# Using the pressure to bring the maximum zone-centre phonon frequency without LO shift of MgZrF6 (Fm-3m) to a chosen value

The question was at which pressure the maximum zone-centre phonon frequency without LO shift of MgZrF6 (Fm-3m) would reach 685.86 cm⁻¹, within 9.00 cm⁻¹, and we answered it with PBE calculations in VASP. Only the settings 0, 5, 10 and 20 GPa are admissible for the calculations.

We opened with a run at 0 GPa. It returned 634.06 cm⁻¹.
That first run, at the outermost setting, gave a value that was too low. Nothing lay past it, so we went the other way to 5 GPa, and the result was 686.65 cm⁻¹.
That fell inside the tolerance, and we were done after two runs.